Which of 12 crystals that contain aluminium has a band gap of 1.306 eV, within 0.200 eV? Candidates are calculated one at a time with LDA using Quantum ESPRESSO. Before these calculations, all structures had been relaxed with PBE. The mean atomic masses of all candidates are known in advance. They are shown below.

| candidate | mean atomic mass (u) |
|---|---|
| TiAl6Mo (P4/mmm) | 38.21 |
| YTiAl2O6 (P-3m1) | 28.67 |
| Al2GaP3 (Imm2) | 36.10 |
| ZrAlCu2 (Heusler) | 61.32 |
| Y2AlN3 (Immm) | 41.14 |
| Al2O3 (R-3c) | 20.39 |
| Ta6AlSi (Pm-3) | 142.60 |
| AlGaO3 (R-3) | 28.94 |
| YAl3N4 (P3m1) | 28.23 |
| Al2BN3 (Cmc2_1) | 17.80 |
| Al2Co (CdI2 type) | 37.63 |
| Al2Ir (P4/mmm) | 82.06 |

Candidates are chosen with one trend in mind. In earlier results for crystals that contain aluminium, those with a higher mean atomic mass mostly show a smaller band gap.

The first crystal tried is YTiAl2O6, with a band gap of 0.000 eV.

This is too low. So a crystal with a lower mean atomic mass is next: Al2BN3, with 17.80 u. It gives 4.566 eV.

By a straight line through the last two results, the target lies near a mean atomic mass of 25.56 u. The next candidate is YAl3N4, with 28.23 u. It gives 2.289 eV.

The search stops with no crystal found. To fit, a crystal would need a mean atomic mass of at least 28.23 u and at most 28.67 u. This follows from the results of three runs and from the rule used to pick candidates. No remaining candidate has such a mean atomic mass. The nearest value came from YAl3N4, which has 2.289 eV.